Locating a prescribed lattice thermal conductivity at 300 K among crystals that contain chlorine

Task: among 8 crystals that contain chlorine, find one with a lattice thermal conductivity at 300 K of 3.2 W/(m K) (tolerance 0.1 W/(m K)). Method: PBEsol, in VASP, one candidate per run. Transverse speed of sound of the candidates, from earlier calculations:

```
candidate,structure,transverse speed of sound (km/s)
Ca3AsCl3,Pm-3m,3.159
Na2BrCl,P4/mmm,2.209
Ba2CuClO2,R-3m,1.819
LaCl3,P6_3/m,2.191
Ba2AuClO2,R-3m,1.534
K2PdCl4,P4/mmm,1.746
Cs2PtCl6,Fm-3m,1.263
Ca3PCl3,Pm-3m,3.463
```

In earlier results for crystals that contain chlorine, the lattice thermal conductivity at 300 K is mostly higher where the transverse speed of sound is higher. This is used to select among the candidates. First, Ba2AuClO2. Result: 2.5 W/(m K). Below the target, so the choice moves to a higher transverse speed of sound. Ba2CuClO2 (1.819 km/s) gives 3.2 W/(m K). The result matches the target 3.2 W/(m K), so this is the crystal looked for. The search stops after two runs.